For ReMoSe4 (P-6m2), the pressure was sought at which the volume per atom equalled 18.86 Å³ to within 0.08 Å³. The runs used PBE+D3(BJ) in VASP 6.6.1. Calculations could be carried out only at 0, 1.5, 3, 4.5 and 6 GPa.

The first run, at 4.5 GPa, gave 18.14 Å³. The current value was too low, and pressure lowers the volume per atom. Accordingly, 3 GPa was chosen as the next setting. Its run gave 18.48 Å³.

The last two runs, joined by a straight line, pointed to about 1.3 GPa. At 1.5 GPa, the closest available setting, the result was 18.89 Å³. The tolerance was met at this point, and the search ended.